GaCuSe2 (I-42d): the share of Se replaced by S at which a target volume per atom is reached

For GaCuSe2 (I-42d), the share of Se replaced by S is to be found at which the volume per atom comes to 19.90 Å³, with a tolerance of 0.20 Å³. The runs are done with HSEsol in the unnamed code. The runs are restricted to 0, 25, 50, 75 and 100 %.

A first run at 25 % gives 20.56 Å³.

The result is too high, and the direction cannot be told from a single run. At 75 %, 19.03 Å³ is then found.

A straight line through the last two runs reaches the target at about 47 %. The nearest available setting, 50 %, gives 19.78 Å³.

With this, the target of 19.90 Å³ is met within the tolerance, and the search is ended.